Goal: find the biaxial strain in the (001) plane that gives ZnBeTeS (Cm) a mean nearest-neighbour distance of 2.276 Å, to within 0.002 Å. Method: r2SCAN in VASP. The setting is limited to a fixed set. It can take -1.6, -0.8, 0, +0.8 and +1.6 %, and nothing in between.

At -0.8 %, the first run gives 2.260 Å.

The current result is too low. We know that stretching a crystal usually moves its atoms apart. So we move to +0.8 %. The result there is 2.276 Å.

That is close enough to 2.276 Å. We stop here.